The task is to find, among 14 crystals of three elements, a crystal with a band gap of 4.58 eV within 0.20 eV. We calculate one candidate after another with WC, using GPAW 26.7.0. The calculations use crystal structures that we relax beforehand with PBE. Before the search, we collect the known mean atomic mass of every candidate in a table.

```
candidate	mean atomic mass (u)
LiAlO2 (P4_12_12)	16.5
Cd2SeS (R3m)	84.0
Ga5Bi3P2 (Imm2)	103.8
NbWO4 (P2_1/c)	56.8
TaNb6N7 (P-6m2)	59.7
Ni3IrGe4 (P2_1/m)	82.4
Al5GaN6 (P3m1)	24.1
NaNbO3 (R3c)	32.8
GaAl3N4 (Pm)	25.8
Al3In3Ni2 (P2/m)	67.8
K2BrCl (P4/mmm)	48.4
Pb4TeSe3 (Pm-3m)	149.2
GaInO3 (Cm)	46.5
InAgAu2 (P-6m2)	154.2
```

Earlier results for crystals of three elements show that those with a higher mean atomic mass mostly have a smaller band gap. I use this to guide the choice. Our first calculation treats Pb4TeSe3 and gives a band gap of 0.28 eV. Because the result is too low, we move to a lower mean atomic mass and choose GaInO3 (46.5 u). Its result is 0.88 eV. The value falls short of the target. We therefore try LiAlO2, which has a lower mean atomic mass of 16.5 u, and obtain 4.47 eV. The search stops here, after three runs, because this crystal meets the target closely enough.